Goal: find which of 10 sheets that contain sulfur has a minimum direct gap of 0.969 eV, within 0.040 eV. We calculate the minimum direct gap one candidate at a time with rev-vdW-DF2 in Quantum ESPRESSO. Earlier calculations give the mean nearest-neighbour distance for all candidates, collected in this table.

| candidate | form | mean nearest-neighbour distance (Å) |
|---|---|---|
| SnSeS | parallel, Se over Sn | 2.6454 |
| GaIn3Se2S2 | single layer | 2.5135 |
| Ge2Sb2S5 | single layer | 2.6887 |
| GaS | 2 layers | 2.3489 |
| GaInSeS | 2 layers | 2.5145 |
| Zr2Hf3S10 | 2 layers | 2.5516 |
| Mo4Se7S | 2 layers | 2.4898 |
| PtSnS4 | 2 layers | 2.4363 |
| Bi2S3 | 2 layers | 2.7901 |
| MoS2 | 3 layers | 2.4092 |

The choice is guided by earlier results for sheets that contain sulfur, where a larger mean nearest-neighbour distance mostly came with a smaller minimum direct gap.

Run 1 is PtSnS4, and the minimum direct gap comes out as 1.215 eV.

Too high, so we chose GaInSeS, with a larger mean nearest-neighbour distance of 2.5145 Å. It gives 1.163 eV.

Since the value exceeds the target, the next candidate is Zr2Hf3S10, whose mean nearest-neighbour distance is larger at 2.5516 Å. Its result is 1.103 eV.

A straight line through the last two results puts the target at a mean nearest-neighbour distance of about 2.6345 Å. Of those left, SnSeS (2.6454 Å) is closest, and it gives 0.973 eV.

This one fits 0.969 eV within the tolerance, so the search ends here after four runs.